Finding the biaxial strain in the (001) plane that gives YSc4InN6 (C2/m) a target mean nearest-neighbour distance

We want to find the biaxial strain in the (001) plane at which YSc4InN6 (C2/m) has a mean nearest-neighbour distance of 2.2661 Å, to within 0.0010 Å, using r2SCAN in VASP. Because runs can only be done at 0, +0.8, +1.6 and +2.4 %, the question has to be settled at one of these settings.

A first run at 0 % comes out at 2.2442 Å. Our current value is too low. Physics points the way here: stretching a crystal usually moves its atoms apart. Following that, we moved to +1.6 % and obtained 2.2586 Å. A linear estimate based on the last two runs suggests about +2.43 %, so the next run is at +2.4 %, which comes out at 2.2655 Å. With that, the result sits within the tolerance of the target, and the search closes after three runs.